The shortest interatomic distance of Al2O3 (corundum) as a function of uniaxial strain along z

This section determines the uniaxial strain along z at which the shortest interatomic distance of Al2O3 (corundum) reaches 1.828 Å, within 0.001 Å. The answer is obtained from LDA calculations in the unnamed code. The available runs are restricted to the settings -3, -2.25, -1.5, -0.75 and 0 %.

Starting at -0.75 %, the calculation returns 1.840 Å. It is known that stretching a crystal usually moves its atoms apart. With the present value too high, the appropriate next setting is -2.25 %, and it gives 1.833 Å. From the last two runs, a linear estimate puts the target at approximately -3.32 %. The next run is therefore at -3 %, the nearest setting available, and gives 1.829 Å. With this result the target of 1.828 Å is met within the tolerance, and the search ends.